### Searching over biaxial strain in the (100) plane for a target in-plane stress in Cs2Pb2Br3Cl3 (Cm)

Our question: at what biaxial strain in the (100) plane does the in-plane stress of Cs2Pb2Br3Cl3 (Cm) reach −0.484 GPa, within 0.050 GPa? We answer it with PET-OMAD-S+D3(BJ) calculations in UPET 0.3.1. We can only run the calculation at a fixed set of settings. These are -1.6, -0.8, +0.8 and +1.6 %.

We begin with a run at −0.8 %. It returns −0.247 GPa.

So far the value is too high. Since more stretching needs more tensile stress, the search moves to −1.6 %. That run gives −0.488 GPa. That is within the tolerance, so the search ends.